Among 11 crystals of three elements, one with a band gap of 1.43 eV to within 0.06 eV is sought. Each candidate in turn is calculated with RPBE in PySCF. The structures entering these calculations are those obtained earlier by relaxation with r2SCAN.

The search can draw on the mean atomic mass of each candidate, already known and given in the table below.

| candidate | mean atomic mass (u) |
|---|---|
| SrSnS3 (P6_3mc) | 60.50 |
| Al2AsP (P-4m2) | 39.96 |
| In2CdTe4 (I-42m) | 121.78 |
| Al2AsP (R3m) | 39.96 |
| ZrPdSn (half-Heusler) | 105.45 |
| CuAu2Sn3 (P-6m2) | 135.60 |
| TiPdSn (half-Heusler) | 91.00 |
| AgInTe2 (I-42d) | 119.47 |
| YAlO3 (P3m1) | 32.78 |
| In2CdTe4 (Ama2) | 121.78 |
| WSiGe (Cmcm) | 94.85 |

Previous results for crystals of three elements show mean atomic mass and band gap mostly moving in opposite directions, those with a higher mean atomic mass having a smaller band gap. This guides the selection.

First, In2CdTe4 (Ama2) is calculated. Its band gap comes out as 0.45 eV.

The result is too low. The next candidate therefore has a lower mean atomic mass: TiPdSn, at 91.00 u, which gives 0.51 eV.

Too low a result calls for a lower mean atomic mass. The choice falls on Al2AsP (P-4m2), whose mean atomic mass is 39.96 u, and it gives 1.40 eV.

The result agrees with 1.43 eV within the tolerance, which identifies this crystal as the one sought.